# Exercise: the biaxial strain in the (001) plane that gives SiGeSn2O8 (P2/m) a chosen density

Exercise: at which biaxial strain in the (001) plane does the density of SiGeSn2O8 (P2/m) reach 5.960 g/cm³, within 0.010 g/cm³? Calculations with MACE-MPA-0 in MACE 0.3.16 answer this. We may compute the crystal at 0, +1.5, +3 and +4.5 % and at no other setting.

A first run at 0 % yields 6.045 g/cm³.
So far the result is too high, and stretching a crystal usually lowers its density. This points to +1.5 %, which gives 5.963 g/cm³.
This lies within the tolerance, so the search ends after two runs.